The question here is at which strain along a shortest lattice vector under uniaxial stress the maximum zone-centre phonon frequency without LO shift of WS2 (single layer) reaches 418.7 cm⁻¹, within 0.4 cm⁻¹. We answer it with PBE calculations in GPAW 26.7.0. Keep in mind that calculations can be run only at 0, +1.5, +3 and +4.5 %, so the answer has to be one of these settings.

The first run, at +1.5 %, gives 424.3 cm⁻¹.
Since the result is too high and the direction is not yet known, a second run follows at 0 %, giving 427.3 cm⁻¹.
Following a straight line through the last two runs leads to roughly +4.3 %. The closest available setting, +4.5 %, yields 418.6 cm⁻¹.
That is close enough to the target of 418.7 cm⁻¹, and the search stops after three runs.